At which biaxial strain in the (11-20) plane does the volume per atom of Nb4V2C3N3 (P3m1) reach 10.776 Å³, within 0.020 Å³? We answer this with PET-OMat-S calculations in UPET. Runs can be performed at 0, +1, +2 and +3 %, but not at any intermediate setting.

We start at 0 %, which gives 10.534 Å³.

Given that stretching a crystal usually gives it more volume, we step from a result that is too low to +2 %. There we find 10.765 Å³.

This is within the tolerance, so the search ends here after two runs.